The question was which of 11 crystals of space group Cm that contain sulfur had a band gap of 2.3 eV, within 0.1 eV. It was answered by HSE06 calculations in VASP 6.6.1, one candidate after another. The structures used here had first been relaxed with r2SCAN. The mean atomic mass was available for all candidates before the search and is shown in the following table.

<table>
<tr><th>candidate</th><th>mean atomic mass (u)</th></tr>
<tr><td>Mg2ZnHgTeS3</td><td>67</td></tr>
<tr><td>MgZn2CdSeS3</td><td>55</td></tr>
<tr><td>Zn3SeS2</td><td>57</td></tr>
<tr><td>Cu2HgSnSeS3</td><td>78</td></tr>
<tr><td>CuAg2Se2C3SN3</td><td>46</td></tr>
<tr><td>CuAgGeS3</td><td>57</td></tr>
<tr><td>Ga4Te2Se3S</td><td>80</td></tr>
<tr><td>HfCu2HgSeS3</td><td>85</td></tr>
<tr><td>Cu2HgGeSeS3</td><td>72</td></tr>
<tr><td>MgCu2SiSe3S</td><td>56</td></tr>
<tr><td>GaAgHg2Se3S</td><td>106</td></tr>
</table>

In earlier results for crystals of space group Cm that contain sulfur, those with a higher mean atomic mass mostly had a smaller band gap, and this trend guided the search.

1. The search began with Zn3SeS2, whose band gap came out as 2.9 eV.
2. The value exceeded the target, so the search moved to a higher mean atomic mass, taking Mg2ZnHgTeS3 (67 u). It gave 2.3 eV.

With this, the crystal matching 2.3 eV had been found, after two runs.